Our task is to find the share of In replaced by Al for which the density of In4SbAsP2 (Pm) comes to 3.82 g/cm³, allowing a deviation of 0.10 g/cm³. The calculations are done with r2SCAN in VASP 6.6.1. Only a fixed set of settings is available for the runs, namely 0, 25, 50, 75 and 100 %.

At 50 %, the starting point, the calculation yields 4.37 g/cm³. The value is too high so far. Since one result says nothing about the direction, we try a second setting, 25 %, and obtain 4.81 g/cm³.

From a linear estimate based on the last two runs, about 81 % should reach the target. The closest setting available is 75 %, giving 3.86 g/cm³. The value is within the tolerance, which completes the search after three runs.